Ga5SbAs4 (Cm) and strain along [010] under uniaxial stress: a step-by-step search for a wanted volume per atom

Suppose we want the volume per atom of Ga5SbAs4 (Cm) to be 23.785 Å³, within 0.030 Å³. At which strain along [010] under uniaxial stress does this happen? We find out through calculations with PBEsol, run in VASP. Only 0, +1.5, +3 and +4.5 % are available as settings for the runs, and any answer must be chosen from among them.

To get started, we calculate at +1.5 % and obtain 23.968 Å³. Because the current value is too high, we need to push it the other way. Here a basic physical fact helps: stretching a crystal usually gives it more volume. Following it, we choose 0 % and obtain 23.777 Å³. This is close enough to 23.785 Å³ to count as a match, so no further runs are needed. In total we made two runs.